For Zr3Si3N8 (P-6), the biaxial strain in the (0001) plane is sought at which the volume per atom equals 14.148 Å³ to within 0.030 Å³. The volume per atom is calculated with PBE using GPAW. Only the settings -1.6, -0.8, 0, +0.8 and +1.6 % were available for the calculations.

The initial run at -0.8 % returned 13.685 Å³. Since the value so far is too low and stretching a crystal usually gives it more volume, the search continued with 0 %. This run gave 13.846 Å³. A linear estimate from the last two results places the target near +1.50 %. The run at +1.6 %, the closest setting available, gave 14.166 Å³. The target is thus met within the tolerance, and the search concludes.

A complete record of the runs, arranged in the order in which they were performed, is given below.

| strain (%) | volume per atom (Å³) |
|---|---|
| -0.8 | 13.685 |
| 0 | 13.846 |
| 1.6 | 14.166 |